### Finding a crystal with a wanted band gap among crystals that contain lead

Using TASK in VASP, I calculated the band gap for one candidate at a time, to find which of 14 crystals that contain lead reaches 2.62 eV within 0.20 eV. All structures had first been relaxed with r2SCAN, and the calculations were made on those. The table below lists the mean atomic mass of each candidate, which was known beforehand:

```
candidate                   mean atomic mass (u)
MgPb2Se2S (P3m1)                          104.78
PbTiO3 (cubic perovskite)                  60.61
GaPbBO4 (Pnma)                             50.25
TiPbSe3 (cubic perovskite)                 98.40
PbTiO3 (P2_1/m)                            60.61
PbSeS (P4/nbm)                            106.08
InPbAsSe (R3m)                            118.98
ZnCu2PbS4 (I-42m)                          65.99
Nb6PbSe16 (Amm2)                           88.18
ZrTiPb2O6 (P4/mmm)                         64.95
NbSnPb2O6 (P4/mmm)                         72.20
Nb6PbO16 (Amm2)                            44.37
Si5Ge6Pb (P3m1)                            65.28
PbSe2 (I4/mcm)                            121.71
```

In earlier results for crystals that contain lead, the mean atomic masses and band gaps mostly move in opposite directions, a higher mean atomic mass going with a smaller band gap. I used this when choosing among the candidates. For PbSe2, the first candidate, the result was 0.55 eV. That is too low, so I took a crystal with a lower mean atomic mass next: Nb6PbSe16, with a mean atomic mass of 88.18 u. It gave 0.00 eV. Against the rule of thumb, Nb6PbSe16 took the value away from the target, which shows that the mean atomic mass is not all that counts. The search continued from there. As the value was too low, I moved to Nb6PbO16, whose mean atomic mass of 44.37 u is lower. It gave 2.54 eV. This is the crystal I was looking for, so the search ends here.